Finding the biaxial strain in the (0001) plane at which CaCd2P2 (P-3m1) reaches a given minimum direct gap

At which biaxial strain in the (0001) plane does the minimum direct gap of CaCd2P2 (P-3m1) come to 1.194 eV, to within 0.010 eV? We answer this question with rSCAN calculations in Quantum ESPRESSO 7.5. The geometries were not optimized anew: they had been relaxed beforehand with PBEsol. The admissible settings for a run are -1.2, 0, +1.2 and +2.4 %. No other values can be treated.

The first run, at -1.2 %, gives 1.271 eV. The first run was made at the extreme setting, and the value obtained is too high. Only settings on one side remain, so +1.2 % is taken next. It gives 1.195 eV. This agrees with the target within the tolerance, and the search concludes.